The task is to find, among 9 crystals that contain tin, a crystal whose maximum zone-centre phonon frequency without LO shift is 706.5 cm⁻¹ within 20.0 cm⁻¹. Each candidate is calculated in turn with r2SCAN, using VASP 6.6.1. Each candidate's mean atomic mass is available in advance, and the values are set out below.

```
candidate     structure  mean atomic mass (u)
Si5Sn3            P-43m                    62
HfPdSn     half-Heusler                   135
TiFe2Sn         Heusler                    70
Rb2Sn2O3           R-3m                    65
IrSn2          fluorite                   143
PtSnS4             P2/m                    74
GeSn2C            P-4m2                    81
SnSiO4             Cmmm                    35
Sn3Te2Se          P-3m1                   115
```

For crystals that contain tin, earlier results indicate that the maximum zone-centre phonon frequency without LO shift is mostly lower where the mean atomic mass is higher. We let this steer the search.

We begin with HfPdSn, and its maximum zone-centre phonon frequency without LO shift is found to be 190.7 cm⁻¹. That is too low, so we turn to a crystal with a lower mean atomic mass: Rb2Sn2O3, whose mean atomic mass is 65 u. It gives 696.2 cm⁻¹. With this result we have found the crystal sought, and the search ends.